The pressure at which ZnS (zinc blende) reaches a given isotopically pure lattice thermal conductivity at 300 K

We seek the pressure at which ZnS (zinc blende) has an isotopically pure lattice thermal conductivity at 300 K of 53.75 W/(m K), to within 0.20 W/(m K), and determine it with PET-OMAD-S+D3(BJ) calculations in UPET 0.3.1. For this question the available settings are 0, 1.5, 3 and 4.5 GPa, and the answer must be drawn from among them.

At 0 GPa, the starting point, the result is 54.38 W/(m K). The first run used a setting at one end of the available range, and its value came out too high. Only the settings on one side of it therefore remain, and the next is 1.5 GPa, which gives 53.64 W/(m K).

With this result inside the tolerance, the search is complete. It took two runs. An interpolation between the runs places the exact value of 53.75 W/(m K) at about 1.28 GPa.